# Finding the strain along [001] under uniaxial stress at which RuGe (CsCl type) reaches a given maximum zone-centre phonon frequency without LO shift

Using PBEsol in VASP 6.6.1, we search for the strain along [001] under uniaxial stress at which the maximum zone-centre phonon frequency without LO shift of RuGe (CsCl type) lies within 0.7 cm⁻¹ of 163.6 cm⁻¹. Runs are available only at -2.4, -1.2, 0, +1.2 and +2.4 %, and no intermediate settings may be used.

A first calculation at +1.2 % yields 168.0 cm⁻¹. Because the value is too high and one point fixes no direction, we take a second point at −1.2 %, where we find 174.2 cm⁻¹. A straight line through the last two runs reaches the target at about +2.9 %. The nearest available setting is +2.4 %, and it gives 163.9 cm⁻¹. This falls within the tolerance, and with it the search ends after three runs in all.

To close the exercise, the table below summarizes each run in the sequence in which it was made.

```
strain (%)  max. phonon at Γ, no LO shift (cm⁻¹)
1.2                                        168.0
−1.2                                       174.2
2.4                                        163.9
```